A mean nearest-neighbour distance of 2.6198 Å, to within 0.0300 Å, is sought among 13 crystals of space group Pmc2_1. Each candidate in turn is calculated with r2SCAN in VASP.

The mean atomic mass of each candidate is already known and is listed below.

```
candidate   mean atomic mass (u)
ZrTiSi2                    48.82
NiIrSiGe                   87.91
LiHS                       13.34
WSnO5                      54.65
PdIrGe2                   110.97
HfVO4                      48.90
ZnCdO2                     52.45
Rh2SiGe                    76.63
Ni2SiGe                    54.53
Mg3FeSi2O8                 22.35
Hf2SiGe                   114.42
TiPtSiGe                   85.92
Pt2SiGe                   122.72
```

Among crystals of space group Pmc2_1, a higher mean atomic mass has mostly gone with a larger mean nearest-neighbour distance in earlier results, and the choice of candidates is guided by this.

1. Beginning with Rh2SiGe, the result is 2.4293 Å.
2. The result is below the target, which points to a crystal with a higher mean atomic mass. NiIrSiGe, whose mean atomic mass is 87.91 u, gives 2.3639 Å.
3. With NiIrSiGe the result moves the wrong way, so the mean atomic mass is only a rough guide. The search continues from here. Since the result falls short of the target, Hf2SiGe is chosen next for its higher mean atomic mass of 114.42 u. Its value is 2.6185 Å.

This crystal matches the target within the tolerance and is the one sought.